A maximum zone-centre phonon frequency without LO shift of 955.5 cm⁻¹, within 30.0 cm⁻¹, is the target for a search among 13 crystals of three elements. The calculations use PET-MAD-S 1.6+D3(BJ) in UPET 0.3.1, one candidate after another.

The table gives the mean nearest-neighbour distance of the candidates, known from earlier calculations.

```
candidate,structure,mean nearest-neighbour distance (Å)
InSbSe3,R3m,2.7629
Hf3Si3N8,C2,1.7918
ZnMoN2,P6_3/mmc,2.1190
HfPtS4,C2/m,2.4385
Al4Se3S,P3m1,2.4119
InSbI6,R3,2.9414
AlGa4P5,I-4,2.3498
ZnHgS2,R3m,2.3769
Hf3Si3N8,R3,1.7957
WMoO4,P-6m2,2.0334
MgPbSe2,P3m1,2.6613
Mg2BrCl3,P3m1,2.5296
Al2PN,P3m1,2.0149
```

The search is guided by a trend seen in earlier results for crystals of three elements: where the mean nearest-neighbour distance is larger, the maximum zone-centre phonon frequency without LO shift is mostly lower.

The calculation for InSbI6 comes first and yields 170.8 cm⁻¹. To raise the result, a crystal with a smaller mean nearest-neighbour distance is taken: Al2PN (2.0149 Å). Its result is 771.9 cm⁻¹. This is too low, so the next candidate has a smaller mean nearest-neighbour distance: Hf3Si3N8 (C2), at 1.7918 Å. It gives 949.2 cm⁻¹. Its result meets the target of 955.5 cm⁻¹ within the tolerance, and the search among the crystals ends.